We searched for the share of As replaced by S that brings the lattice parameter a of PtAs2 (Pa-3) to 6.053 Å within 0.001 Å, using PET-OMat-S in UPET 0.3.1. The possible settings are 0, 3.12, 6.25 and 12.5 %, and no others.

At 3.12 %, the starting value is 6.058 Å. This exceeds the target, but a single run cannot show the direction. At 12.5 %, the second run yields 6.047 Å. A straight line through the last two runs reaches the target near 7.4 %. The nearest available setting, 6.25 %, gives 6.053 Å. The result is within tolerance, which ends the search after three runs.